Calculations with PET-OMat-S in UPET 0.3.1, done for one candidate at a time, are used to find which of 10 crystals of space group R3m has a shear modulus of 26.0 GPa, within 2.0 GPa. From earlier calculations, the mean nearest-neighbour distance of every candidate is already known, as listed below.

| candidate | mean nearest-neighbour distance (Å) |
|---|---|
| Cd3Hg2SeS4 | 2.59 |
| HfNbSiC | 2.36 |
| Zn4CdSe3S2 | 2.43 |
| Al4GaAs5 | 2.48 |
| PtGeTeS | 2.66 |
| Al5NiPt | 2.62 |
| TaWN | 2.18 |
| ZnAl3C3 | 2.00 |
| Ga3In4P7 | 2.46 |
| Na3LiBrCl3 | 2.55 |

In earlier results for crystals of space group R3m, those with a larger mean nearest-neighbour distance were mostly the ones with a lower shear modulus. This is used to pick the next candidate.

The search begins with Al5NiPt, which gives 32.7 GPa.

Since the result is too high, the next candidate has a larger mean nearest-neighbour distance. PtGeTeS, with 2.66 Å, gives 24.9 GPa.

PtGeTeS meets the target with 24.9 GPa, after two runs.